Calculations with r2SCAN+D3(BJ) in the unnamed plane-wave code are used to find a suitable thickness of a film with (110) faces for Li2ClF (P4/mmm). The target is a surface energy of -0.100 J/m². The tolerance is 0.010 J/m². The available settings are limited to 7.1, 11.8, 16.5 and 21.2 Å.

The first run is at 11.8 Å. It gives 0.052 J/m². The result lies above the target. The direction of change is not yet known. The next run, at 21.2 Å, gives -0.124 J/m². The results at 11.8 Å and 21.2 Å bracket the target. The next run therefore uses 16.5 Å, which lies between them. It gives -0.097 J/m². With -0.097 J/m², the run at 16.5 Å satisfies the target. No further runs are needed. The search used three runs.